Calculations with LDA in GPAW 26.7.0 are used to determine the strain along [0001] under uniaxial stress at which TaWMoP3 (P3m1) has a mean nearest-neighbour distance of 2.468 Å, to within 0.001 Å. It should be kept in mind that the calculations were restricted to 0, +1.5, +3 and +4.5 %.

A first calculation at +1.5 % gives a value of 2.450 Å. The current value is too low, and the physics offers a clear guide here: stretching a crystal usually moves its atoms apart. Following this, the search turns to +3 %, where the value is 2.459 Å. From a linear estimate based on the last two runs, the target should lie near +4.5 %. A run at the nearest available setting, +4.5 %, gives 2.468 Å. The value falls within the tolerance, and the search stops here, having used three runs.